The minimum direct gap of PbI2 (P6_3mc) is to be brought to 2.38 eV, within 0.03 eV, by a suitable choice of number of layers. The calculations use PBEsol+D3(BJ) in GPAW 26.7.0. The calculations start from structures that had been relaxed beforehand with PBE+D3(BJ). Calculations can be run only at the settings 1, 2, 3 and 4 layers, so the answer has to be taken from among these values.

Starting at 4 layers, the calculation gives 2.16 eV. The first run used a setting at one end of the available range, and its result was too low. Only settings on one side of it remain, so the next run uses 3 layers, which gives 2.23 eV. That step was in the right direction but too small, and the next run is at 2 layers. It yields 2.37 eV. This is close enough to the target to fall within the tolerance, and the search finishes with three runs.